Finding a crystal with the right density among crystals of 5 elements

Which of 13 crystals of 5 elements has a density of 5.714 g/cm³, within 0.200 g/cm³? We calculate the density with r2SCAN+D3(BJ) in the unnamed code, one candidate at a time.

The table below gives the mean atomic mass of each candidate, which we know beforehand.

```
candidate	mean atomic mass (u)
H3Se2C4NO (P-1)	21.73
P2H2C9S2Cl2 (P-1)	18.06
ZnH10C10I4N2 (P2_1/c)	27.08
Al4Ga2Tl6Se9S3 (Cm)	95.02
Al3In3SbAs3P2 (P31m)	69.49
ZrHf3Te4Se3S (Cm)	117.17
BaSrZn2S2O2 (Amm2)	56.48
H2C8SNF3 (P-1)	13.41
Au2C2SN2O (Pm)	61.75
ZnGaIn3CdO8 (R3m)	51.43
CuH12C4Br2N20 (P4nc)	14.45
ZrHfNbVO8 (I-4)	45.13
Nb2WMoSe4S4 (Pm)	75.81
```

A useful pattern from earlier results: among crystals of 5 elements, a higher mean atomic mass mostly comes with a higher density. We will use this as a guide. Starting with BaSrZn2S2O2, we get a density of 5.142 g/cm³. Since the value falls short, we look for a higher mean atomic mass. Au2C2SN2O has 61.75 u, and its result is 5.833 g/cm³. The search ends with Au2C2SN2O, at 5.833 g/cm³. That meets the target, and it needed two runs.